**Tuning the maximum zone-centre phonon frequency without LO shift of KNbO3 (R3m) by strain along [11-20] under uniaxial stress**

Which strain along [11-20] under uniaxial stress gives KNbO3 (R3m) a maximum zone-centre phonon frequency without LO shift of 635 cm⁻¹, within 2 cm⁻¹? Runs with PBE in VASP are used to find it. Runs are available only at -2.4, -1.6, -0.8 and 0 %.

At -1.6 %, the first run gives 614 cm⁻¹. The value is below the target. The direction is not yet known. A second run at 0 % gives 586 cm⁻¹. The last two runs, joined by a straight line, point to about -2.80 %. The next run is at -2.4 %, the nearest setting. It gives 636 cm⁻¹. No further runs are needed. The tolerance is met.